The task is to find a crystal with a defect formation energy of 13.83 eV, within 0.50 eV. There are 8 sulfur vacancies in crystals that contain oxygen to choose from. We calculate them one by one with PBE in VASP.

We already have the maximum shift of a host atom for all candidates from earlier calculations. They are listed below.

| candidate | crystal structure | defect | max. shift of a host atom (Å) |
|---|---|---|---|
| La2SO2 | P-3m1 | S vacancy, cell of 29 atoms | 0.021 |
| Na2SO4 | Fddd | S vacancy, cell of 27 atoms | 0.201 |
| CsLiSO4 | P6_3 | S vacancy, cell of 27 atoms | 0.447 |
| LiNbSO | Pmm2 | S vacancy, cell of 31 atoms | 1.305 |
| RbHf2AlS5O | Amm2 | S vacancy (next to 1 Al), cell of 29 atoms | 0.269 |
| Bi2S2O | – | S vacancy (1-fold site), sheet, cell of 19 atoms | 0.978 |
| Li5CuSO2 | P4/mmm | S vacancy, cell of 35 atoms | 0.080 |
| TiPbSO2 | P4mm | S vacancy, cell of 29 atoms | 0.201 |

Among sulfur vacancies in crystals that contain oxygen, a larger maximum shift of a host atom mostly goes with a lower defect formation energy. Earlier results show this. It guides our choice.

We begin with the S vacancy in LiNbSO and obtain 1.93 eV.

The value is below the target. Next comes the S vacancy in Na2SO4, whose maximum shift of a host atom is smaller at 0.201 Å. The result is 13.51 eV.

With this crystal the search is complete.